# Finding the pressure that gives Cs2CdSeSO6 (R3m) the wanted lattice parameter a

To find the pressure that gives Cs2CdSeSO6 (R3m) a lattice parameter a of 5.7418 Å (within 0.0060 Å), I ran the chgnet package with CHGNet 0.3.0 at several settings. Keep in mind that the settings are limited to 0, 1.5, 3 and 4.5 GPa.

The starting point was 0 GPa, which gave 5.8642 Å. The value is too high. From physics, pressure usually shortens the lattice parameters. So the next run uses 3 GPa. The result is 5.7796 Å. Drawing a straight line through the last two points gives about 4.3 GPa. The closest I could run was 4.5 GPa, which gave 5.7444 Å. This lies within the tolerance of the target. The search took three runs.